Here the aim was a longitudinal speed of sound of 3.3 km/s, within 0.2 km/s, among 11 crystals of space group P6_3/mmc. Each candidate was calculated in turn at the SevenNet-0 level in SevenNet. As a starting point, the following table gives the volume per atom of each candidate from earlier calculations.

```
candidate	volume per atom (Å³)
KLaO2	22.3
Pb3BPO3	18.6
Ni2AuSn3	19.3
LiTaO2	9.8
Ti3Al3C5	10.8
Zr2SeC	16.7
ZnAl3	16.3
Ti2Mo2SiC3	11.8
Cu2AuSn3	20.7
Mg4ScAlO7	11.6
Mn2Mo	12.4
```

The choice of the next candidate was based on earlier results for crystals of space group P6_3/mmc, in which a larger volume per atom mostly accompanies a lower longitudinal speed of sound.

The first candidate, Mn2Mo, gives a longitudinal speed of sound of 5.6 km/s.

Next, ZnAl3 was chosen for its larger volume per atom of 16.3 Å³, since the previous value was too high. It yields 4.7 km/s.

Being too high, the value calls for a larger volume per atom. For Ni2AuSn3, with 19.3 Å³, the result is 3.6 km/s.

Assuming a linear relation between the last two points, the target corresponds to a volume per atom of roughly 20.1 Å³. Among the candidates left, Cu2AuSn3 is closest at 20.7 Å³, and it yields 3.3 km/s.

Accordingly, this is the crystal being sought, found after four runs.